# Adjusting biaxial strain in the (110) plane to reach a target volume per atom in YTaGa3Ag3 (P-4m2)

The aim is to find the biaxial strain in the (110) plane at which the volume per atom of YTaGa3Ag3 (P-4m2) reaches 17.969 Å³, within 0.010 Å³, using PET-OMAD-S calculations in UPET. Runs are possible only at the following settings: 0, +0.5, +1 and +1.5 %.

Starting at 0 %, the calculation gives 17.779 Å³. At present the value is too low. Physics tells us that stretching a crystal usually gives it more volume, so +1 % comes next. Its result is 17.975 Å³. With this result inside the tolerance, no further runs are needed. Exactly 17.969 Å³ would correspond to about +0.969 %, interpolated between the runs.